Crystals of space group P4/mmm screened for a given maximum zone-centre phonon frequency without LO shift

The maximum zone-centre phonon frequency without LO shift was to come to 206.16 cm⁻¹, within 20.00 cm⁻¹, for one of 14 crystals of space group P4/mmm. The candidates were calculated singly with MACE-MPA-0 in MACE 0.3.16. Earlier calculations had already given the volume per atom of every candidate. These values are listed below.

| candidate | volume per atom (Å³) |
|---|---|
| ZnCuO2 | 9.87 |
| Ca2Cr2O5 | 12.42 |
| Ba2ZrNbO6 | 14.87 |
| LuYAl2O6 | 10.00 |
| ZnNi3Ru2 | 12.28 |
| CoMoSi2 | 12.15 |
| SrTiAl2O6 | 10.13 |
| Ti2CuIr | 14.72 |
| Co2AgMo | 13.50 |
| Ga2Cu | 15.78 |
| Sr2TiZnO6 | 12.51 |
| Al4CuRh | 16.61 |
| LiLaTi2O6 | 11.86 |
| LuMgNO | 11.83 |

The choice was guided by earlier results for crystals of space group P4/mmm, in which a larger volume per atom mostly went with a lower maximum zone-centre phonon frequency without LO shift.

For LuMgNO, the first candidate, the maximum zone-centre phonon frequency without LO shift came out as 490.04 cm⁻¹. This was too high, so a crystal with a larger volume per atom came next: Ti2CuIr, whose volume per atom was 14.72 Å³. It gave 266.00 cm⁻¹. From the last two results, a linear estimate placed the target near a volume per atom of 15.49 Å³. The candidate closest to this, Ga2Cu with 15.78 Å³, gave 198.18 cm⁻¹. Its result matched 206.16 cm⁻¹ within the tolerance, which made it the crystal looked for.